The task is to find the biaxial strain in the (100) plane that puts the mean nearest-neighbour distance of Al3Cu3AgPt5 (P2/m) at 2.5948 Å, with a tolerance of 0.0020 Å. We calculate with MACE-MPA-0, using MACE. The available settings are -3, -2, -1 and 0 %. There are no runs at any other setting.

The first run is at -1 % and gives 2.6267 Å.

Current value: too high. The physics says that stretching a crystal usually moves its atoms apart, so the next setting is -3 %, and it yields 2.5945 Å.

That is within the tolerance, so the search stops here.